Ga2SbAs (P-4m2): finding the biaxial strain in the (001) plane that gives a chosen in-plane stress

The task is to find the biaxial strain in the (001) plane that gives Ga2SbAs (P-4m2) an in-plane stress of -1.18 GPa, to within 0.20 GPa. The in-plane stress is calculated with LDA in VASP. Runs are possible at -2.4, -1.2, +1.2 and +2.4 % and at no other setting.

Starting at +1.2 %, we obtain 1.13 GPa. The value so far is too high. It is known that more stretching needs more tensile stress. The next setting is therefore -2.4 %, on the side this points to. It gives -2.71 GPa. A straight line through the last two runs reaches the target at about -1.0 %. The nearest available setting is -1.2 %, and it gives -1.29 GPa. This value is close enough to the target of -1.18 GPa. No further run is needed.